At which biaxial strain in its plane does the film height of Hf3TaSe2S6 (single layer) equal 3.240 Å, within 0.010 Å? PBE calculations in CP2K 2026.2 are used to answer this. Runs are available at 0, +1.5, +3 and +6 % and at no intermediate or further settings.

Starting at 0 %, the calculated value is 3.280 Å. The first run used a setting at one end of the available range, and the result was too high. Only settings on one side are therefore left, and +3 % was run next. It gave 3.189 Å.

A linear estimate based on the last two runs gives +1.3 %. This is rounded to the nearest available setting, +1.5 %, which gives 3.238 Å. The result is within the tolerance, which ends the search. In total, three runs were needed.